The question addressed is which biaxial strain in the (111) plane gives Ba2ZrPbO6 (Fm-3m) an in-plane stress of 2.740 GPa to within 0.500 GPa. The answer comes from a series of PBEsol calculations in VASP. Calculations are limited to a fixed set of settings, namely -2, -1, +1 and +2 %.

The first run, at -1 %, gives -2.618 GPa.

The latest result is too low. The next setting is taken from the side indicated by the fact that more stretching needs more tensile stress, so the search proceeds to +2 %, where the value is 4.881 GPa.

A straight line through the last two runs reaches the target at about +1.1 %. The nearest available setting is +1 %, which gives 2.499 GPa.

This result lies within the tolerance around the target of 2.740 GPa, so the search stops here after three runs.